The task is to find, among 11 films that contain aluminium, a crystal whose electron affinity is 2.5 eV to within 0.1 eV. Candidates are computed one by one with PBE0@PBE in GPAW. Before these calculations, the structures were relaxed using PBE, which is not the method used for the values here. We already have the band gap for each candidate from previous calculations:

| candidate | crystal structure | film | band gap (eV) |
|---|---|---|---|
| AlBN2(11-20) | P3m1 | 7.1 Å | 4.019 |
| Al3Ga2As5(100) | – | 8 Å, As at the surface | 2.443 |
| AlGa2InP4(010) | Cm | 5.9 Å | 1.896 |
| Al2BN3(100) | Cmc2_1 | 4.5 Å | 3.603 |
| AlGaO3(100) | C2/m | 11.8 Å | 5.485 |
| HfAlN2F(11-20) | P-6m2 | 11.6 Å | 2.447 |
| Al2GaP3(010) | Imm2 | 5.8 Å | 1.878 |
| AlPO4(001) | P2_1 | 9.0 Å | 6.429 |
| InAlSb2(11-20) | R3m | 9.1 Å | 1.984 |
| YAl2InN4(11-20) | P3m1 | 6.8 Å | 3.157 |
| Al2SbAs(11-20) | R3m | 4.2 Å | 3.016 |

We choose with a rule drawn from earlier results for films that contain aluminium: a larger band gap mostly means a smaller electron affinity.

We start with Al2SbAs(11-20), whose electron affinity comes out as 3.1 eV. That is too high, so next we take a crystal with a larger band gap: AlBN2(11-20), whose band gap is 4.019 eV. It gives 2.2 eV. The linear estimate from the last two results places the target near a band gap of 3.685 eV. The closest remaining candidate is Al2BN3(100), at 3.603 eV, which yields 2.1 eV. The result for Al2BN3(100) runs against the guide and away from the target, which shows that the band gap alone does not settle the matter. The search continues. To bring the value up, we pick YAl2InN4(11-20), whose band gap of 3.157 eV is smaller. This yields 2.5 eV. This is the crystal we were looking for, and the search ends here.